## Finding the pressure that gives SrTiO3 (cubic perovskite) the volume per atom I want

The aim is to locate the pressure for which the volume per atom of SrTiO3 (cubic perovskite) comes to 11.34 Å³ within 0.04 Å³, using PBEsol in Quantum ESPRESSO. We can run the calculation at 0, 4, 8, 12 and 16 GPa and at no other setting.

Starting at 0 GPa, the calculation yields 11.80 Å³. The value so far is too high, and since pressure lowers the volume per atom, the next setting to try is 8 GPa, which gives 11.34 Å³. This is close enough to the target of 11.34 Å³, and the search ends after two runs.